Search among crystals of space group Cm that contain nitrogen for a specified value of the density of states near the Fermi level

Among 8 crystals of space group Cm that contain nitrogen, the one with a density of states near the Fermi level of 0.16 states/eV per atom, within 0.01 states/eV per atom, is sought. The density of states near the Fermi level is calculated for one candidate at a time with PBE in SIESTA.

Values of volume per atom from earlier calculations are given below for all candidates.

| candidate | volume per atom (Å³) |
|---|---|
| TiTa5N3 | 13.31 |
| ZrTi2Nb2N5 | 10.70 |
| TaNbN | 13.56 |
| TaNbCN | 11.25 |
| Al3GaSb3N | 24.36 |
| Ta5WN3 | 13.31 |
| ZrTi2V2N5 | 9.92 |
| Al2B2PN3 | 11.56 |

For crystals of space group Cm that contain nitrogen, a larger volume per atom has been found in earlier results to go mostly with a lower density of states near the Fermi level, and the selection was guided accordingly.

1. The search is started with ZrTi2V2N5, which gives 0.62 states/eV per atom.
2. As the value exceeds the target, a candidate with a larger volume per atom is chosen, namely Al3GaSb3N (24.36 Å³), which yields 0.15 states/eV per atom.

As this value lies within the tolerance of the target, the search among the crystals was concluded with this candidate.